**Which of the crystals that contain niobium has the wanted density of states near the Fermi level?**

We search 11 crystals that contain niobium for a density of states near the Fermi level of 0.930 states/eV per atom, within 0.020 states/eV per atom, calculating one candidate after another with r2SCAN as implemented in VASP. The table below summarizes what earlier calculations give for the volume per atom of each candidate.

| candidate | volume per atom (Å³) |
|---|---|
| TiNbV2Si4 (Pmm2) | 14.160 |
| NbWCN (Pmma) | 10.524 |
| TiNbCN (R3m) | 10.450 |
| NbVW2Si5 (Cm) | 13.967 |
| Nb3WC2 (Cm) | 13.635 |
| NbRe2 (CdI2 type) | 15.861 |
| Nb2AlC (R-3m) | 14.795 |
| Nb2InC (P6_3/mmc) | 15.826 |
| HfTa2NbSi4 (Pmm2) | 16.314 |
| TiTaNbMo3 (Cmm2) | 16.441 |
| HfTaNb2N4 (P3m1) | 11.052 |

For crystals that contain niobium, a larger volume per atom has mostly gone along with a higher density of states near the Fermi level in earlier results. That trend guides which candidate to try.

1. Starting with Nb2AlC, the calculation gives 0.561 states/eV per atom.
2. The value falls short, so we move to TiTaNbMo3, with a larger volume per atom of 16.441 Å³, and obtain 0.921 states/eV per atom.

That makes it the crystal the search was after, and it ends after two runs.